For 14 crystals of space group P3m1 that contain antimony, the mean nearest-neighbour distance is calculated with r2SCAN in VASP, candidate by candidate, until one reaches 2.71 Å within 0.03 Å. The table below gives the known mean atomic mass for every candidate.

```
candidate,mean atomic mass (u)
Pb2SbI,165.76
Ag2AuSb,133.62
Ga8Sb7P,90.07
In3SbAsP,95.35
InB2SbP2,53.36
AlGa2Sb2As,80.81
InBSb2,92.29
B2SbN,39.35
CdSnSb2,118.66
Al2InBSb4,83.33
AlB2SbP2,38.72
AlGaInSb3,96.13
GaB2SbP2,45.84
InBSbP,69.59
```

In crystals of space group P3m1 that contain antimony, the mean nearest-neighbour distance is mostly larger when the mean atomic mass is higher, as earlier results show. The search uses this trend to pick candidates. The first candidate is Al2InBSb4, with a mean nearest-neighbour distance of 2.56 Å. Too low. The next candidate, In3SbAsP, has a higher mean atomic mass of 95.35 u and gives 2.64 Å. A straight line through the last two results puts the target at a mean atomic mass of about 105.87 u. Of the remaining candidates, AlGaInSb3 comes nearest, at 96.13 u, and gives 2.69 Å. This crystal meets the target of 2.71 Å, found after three runs.